The aim of this part of the work was to locate the biaxial strain in the (100) plane for which the in-plane stress of Al2Cu (I4/mcm) equals 2.908 GPa within a tolerance of 0.500 GPa. The calculations were carried out with EAM in LAMMPS. Since runs are possible only at -2.4, -1.2, +1.2 and +2.4 %, the answer is restricted to these values.

An initial calculation at -1.2 % yields -2.920 GPa.

It is known that more stretching needs more tensile stress. As the current result was too low, this pointed to +2.4 % as the next setting, and the run there gave 4.783 GPa.

The straight line defined by the last two results crosses the target at approximately +1.5 %, so the next run was made at +1.2 %, the nearest available setting. It yields 2.571 GPa.

The run at +1.2 % meets the target with a value of 2.571 GPa, concluding the search after three runs.